Finding the biaxial strain in the (0001) plane at which MnBi2Te2Se2 (R3m) reaches a target density

Calculations with MACE-MPA-0+D3(BJ) in MACE are used to find the biaxial strain in the (0001) plane that brings the density of MnBi2Te2Se2 (R3m) to 7.318 g/cm³, within 0.010 g/cm³. Calculations can be done at -1, 0, +1 and +2 % and at no other setting.

The search begins at 0 %, with a result of 7.465 g/cm³. It is known that stretching a crystal usually lowers its density. With the current value too high, the search continues at +1 %, which yields 7.392 g/cm³. By a linear estimate from the last two runs, the target lies at about +2.0 %. The next run is at +2 %, the nearest available setting, and gives 7.324 g/cm³. This agrees with 7.318 g/cm³ to within the tolerance, and the search is complete.

The runs discussed so far appear in the table below, in chronological order.

```
strain (%)  density (g/cm³)
0                     7.465
1                     7.392
2                     7.324
```